We searched for the pressure that gave BaZrAl2O6 (P4/mmm) a mean nearest-neighbour distance of 1.949 Å, within 0.002 Å. The calculations used r2SCAN in VASP 6.6.1. The answer had to come from runs at 0, 5, 10 and 20 GPa. Those were the only settings allowed.

At 0 GPa, the first run gave 1.998 Å.

We had a value that was too high. The physics was clear: pressure usually brings the atoms closer together. So 10 GPa came next. Its result was 1.972 Å.

A linear estimate put the target at about 18.8 GPa. The next run used 20 GPa, the nearest setting. Result: 1.950 Å.

That fell within the tolerance. No further run was needed.

The table below lists all runs in the order they were made.

```
pressure (GPa)  mean nearest-neighbour distance (Å)
0                                             1.998
10                                            1.972
20                                            1.950
```